Matching a target band gap within crystals that contain titanium

Which of 11 crystals that contain titanium reaches a band gap of 1.02 eV? A deviation of up to 0.08 eV is accepted. The candidates are calculated one after the other, using PW91 in Elk 10.4.9. Structures were not relaxed in this step. They had been relaxed beforehand with PBEsol.

The table lists the known mean atomic mass of each candidate.

```
candidate	mean atomic mass (u)
SrTiO3 (R3m)	37
TiCu (P4/nmm)	56
TiNiSi (half-Heusler)	45
TiSiC2 (P6_3mc)	25
SrTiO3 (P4mm)	37
SrTiO3 (cubic perovskite)	37
BaTiO3 (cubic perovskite)	47
TiCo (CsCl type)	53
TiAl6W (P4/mmm)	49
TiAu (P4/nmm)	122
Hf2TiCN2 (P3m1)	74
```

Among crystals that contain titanium, a higher mean atomic mass mostly goes with a smaller band gap. Earlier results show this. The search uses it as a guide.

Run 1: TiAl6W. Result: 0.00 eV. Since the value is too low, TiSiC2 follows. Its mean atomic mass of 25 u is lower. The calculation gives 1.01 eV. This crystal is the one sought. The search ends after two runs.